### Search over biaxial strain in the (001) plane for the wanted density of Ga3Fe (P4_2/mnm)

For Ga3Fe (P4_2/mnm), we are looking for the biaxial strain in the (001) plane that gives a density of 6.93 g/cm³ within 0.01 g/cm³. Each run is an r2SCAN calculation in VASP 6.6.1. For now, the set of settings we can run is limited to -1.2, 0, +1.2 and +2.4 %.

First up is the run at 0 %, which gives 7.09 g/cm³. So far the result is too high. Since stretching a crystal usually lowers its density, we moved to +1.2 % next, and that gave 7.01 g/cm³. From the last two points, a straight line hits the target at roughly +2.4 %. The closest setting on offer is +2.4 %, with a result of 6.93 g/cm³. That result falls inside the tolerance, which completes the search.